Setting the volume per atom of ZnS (wurtzite) through the biaxial strain in the (0001) plane

The question here is at which biaxial strain in the (0001) plane the volume per atom of ZnS (wurtzite) reaches 18.9 Å³, within 0.1 Å³. I answered it with SCAN calculations in GPAW. Keep in mind that we can run it at -1.5, -1, -0.5 and 0 %, and at no other setting.

I started at 0 %, which gave 19.3 Å³. The value so far is too high. Since stretching a crystal usually gives it more volume, the next setting belongs on the side that corrects this, so I tried −0.5 %, which gives 19.2 Å³.

That step went the right way but not far enough, so the next run was at −1 %, further on. It gave 19.1 Å³. The direction was right, but the step was too small. The next run, at −1.5 %, gave 18.9 Å³. This result is close enough to 18.9 Å³, so no further runs are needed. The search took four runs in total.

Here are all the runs described above, in the order I made them.

```
strain (%)  volume per atom (Å³)
0                           19.3
−0.5                        19.2
−1                          19.1
−1.5                        18.9
```